# Matching a target minimum direct gap within crystals of three elements

The question is which of 10 crystals of three elements has a minimum direct gap of 4.3 eV, within 0.1 eV. The minimum direct gap is calculated with HSE06 in VASP, one candidate at a time. Structures were not relaxed in this step. They had been relaxed beforehand with r2SCAN.

The table lists the known mean atomic mass of each candidate.

```
candidate          mean atomic mass (u)
CaSiN2 (I-42d)                     24.0
AlIn5N6 (R3)                       57.1
Zn3CdO4 (Pmm2)                     46.6
In5Sb2As3 (C2)                    104.2
Pb2SeS (P-4m2)                    131.4
CdGeN2 (I-42d)                     53.3
Cd2PbSe3 (P3m1)                   111.5
Ti3GeO8 (Pmmm)                     28.7
CaHgO2 (R-3m)                      68.2
AlCuS2 (P6_3/mmc)                  38.7
```

Among crystals of three elements, a higher mean atomic mass mostly goes with a smaller minimum direct gap. Earlier results show this. The search uses it as a guide.

First, Pb2SeS is tried. Its minimum direct gap is 1.5 eV. The value lies below the target. So the next candidate should have a lower mean atomic mass. CaHgO2 is chosen, at 68.2 u. Its result is 4.3 eV. This crystal matches the target of 4.3 eV. The search is complete after two runs.